The target was an elastic constant C33 of 479.87 GPa, with a tolerance of 20.00 GPa, and the candidates were 8 crystals of space group P-3m1. Each run used PET-OMat-S in UPET 0.3.1 and covered a single candidate. Earlier calculations had given the volume per atom for every candidate. These values are collected in the following table.

| candidate | volume per atom (Å³) |
|---|---|
| Fe5NiTe6 | 18.266 |
| CoCu2 | 11.465 |
| HfRuN2 | 11.194 |
| In3Co2Ni | 15.420 |
| Mn3CoTe4 | 21.570 |
| CrMoN2 | 9.252 |
| Ba2LaAl3O9 | 11.926 |
| MnTl2CoCl6 | 26.562 |

Earlier data on crystals of space group P-3m1 showed a larger volume per atom mostly paired with a lower elastic constant C33. The next candidate was chosen with this in mind.

We began with CoCu2 and obtained 274.23 GPa.

The value lay below the target, so the search moved to a smaller volume per atom. For CrMoN2, with 9.252 Å³, the calculation gave 653.30 GPa.

A straight line through the last two results put the target at a volume per atom of about 10.264 Å³. Of the remaining candidates, HfRuN2 came nearest, at 11.194 Å³, and gave 480.19 GPa.

The result was within the tolerance of the target, which identified this crystal as the one sought.